The aim was to find, among 16 crystals that contain lanthanum, one whose effective hole mass is 0.43 mₑ to within 0.03 mₑ, calculating candidates one after another with LDA in FLEUR MaX-R8.1. Each structure was first relaxed with PBEsol, and these calculations started from the result.

For each candidate the minimum direct gap is already known from earlier calculations:

```
candidate   structure  minimum direct gap (eV)
LaNbPb2O6       Fm-3m                     1.54
La2ZrZnO6         R-3                     3.75
NaLaSO         P4/nmm                     3.07
LaYS3            P3m1                     2.00
NaLaMg4Sb4       P2/m                     0.53
La2HfPbO6         R-3                     2.56
La2SeO2         P-3m1                     2.39
KLaS2            R-3m                     2.69
SrLaInO4         I4mm                     3.62
NaLaMg4Bi4       P2/m                     0.51
NaLaMg4As4       P2/m                     0.85
KLaTe2           R-3m                     2.01
La2TiPbO6         R-3                     2.08
NaLaMg4P4        P2/m                     0.92
La4SeSO4         P2/m                     2.67
LaAlInN3         P3m1                     0.63
```

The choice is guided by earlier results for crystals that contain lanthanum, in which a larger minimum direct gap mostly came with a larger effective hole mass. The search began with KLaTe2, with a result of 0.47 mₑ. This is too high, so we turned to a crystal with a smaller minimum direct gap: LaYS3, whose minimum direct gap is 2.00 eV, gives 0.41 mₑ. The result falls within the tolerance, so this is the crystal the search was looking for.